On the biaxial strain in the (0001) plane needed for a given density in MoSe2 (P6_3/mmc)

At which biaxial strain in the (0001) plane does the density of MoSe2 (P6_3/mmc) reach 6.612 g/cm³, within 0.030 g/cm³? Calculations with MACE-MPA-0+D3(BJ) in MACE 0.3.16 answer this. Runs could be performed at -3, -1.5, 0, +1.5 and +3 % and at no other settings.

A first calculation at 0 % gives 6.899 g/cm³. Here the value was too high, and stretching a crystal usually lowers its density. The next setting chosen on that basis was +1.5 %, giving 6.753 g/cm³. Drawing a straight line through the last two results puts the target near +2.9 %, so the next run is at +3 %, the closest setting available. It gives 6.610 g/cm³. Since this is within the tolerance of the target value, the search was complete after three runs.

For reference, the following table gathers every run described above in the sequence in which it was made.

| strain (%) | density (g/cm³) |
|---|---|
| 0 | 6.899 |
| 1.5 | 6.753 |
| 3 | 6.610 |